**Searching crystals that contain magnesium for a chosen elastic constant C11**

Here the question is which of 10 crystals that contain magnesium reaches an elastic constant C11 of 65.18 GPa, within 3.00 GPa. The candidates are calculated with PET-OMAD-S in UPET, one at a time. The following table shows the volume per atom of the candidates, as found in earlier calculations.

| candidate | volume per atom (Å³) |
|---|---|
| Mg3Sn (Cu3Au type) | 21.772 |
| Na4MgCu (I422) | 27.600 |
| Mg3Bi (Cu3Au type) | 23.775 |
| Mg2AlAuTe4 (I-42m) | 31.325 |
| Mg2BrCl3 (P-6m2) | 26.424 |
| MgZn2Te3 (I-4m2) | 29.698 |
| MgNiBi (half-Heusler) | 19.673 |
| BaMgAgGe2 (I-4m2) | 22.894 |
| Mg2PI (R-3m) | 23.120 |
| Na2Mg5Sn3 (I4/mmm) | 25.374 |

Since earlier results for crystals that contain magnesium show that a larger volume per atom mostly goes with a lower elastic constant C11, we can use the volume per atom to guide the choice.

Our first choice is Mg2BrCl3, and its elastic constant C11 turns out to be 38.79 GPa. Below the target: a smaller volume per atom is needed, and Mg2PI, at 23.120 Å³, gives 103.73 GPa. A straight line through the last two results puts the target at a volume per atom of about 25.081 Å³. Of the remaining candidates, Na2Mg5Sn3 comes nearest, with 25.374 Å³, and gives 46.34 GPa. A linear estimate from the two most recent results suggests a volume per atom of roughly 24.634 Å³. The closest candidate left is Mg3Bi, at 23.775 Å³, which yields 63.21 GPa. Mg3Bi meets the target with 63.21 GPa. The search took four runs.